We look for the strain along [0001] under uniaxial stress that brings the minimum direct gap of Mg2Zn2CdO5 (R3m) to 0.57 eV (tolerance 0.01 eV), calculating with PBEsol in SIESTA. Only the settings -3, -1.5, 0, +1.5 and +3 % are available for runs.

We start at 0 % and obtain 0.65 eV. The result lies above the target. To find the direction, a second run at +3 % follows, giving 0.57 eV. This is within the tolerance, so the search ends.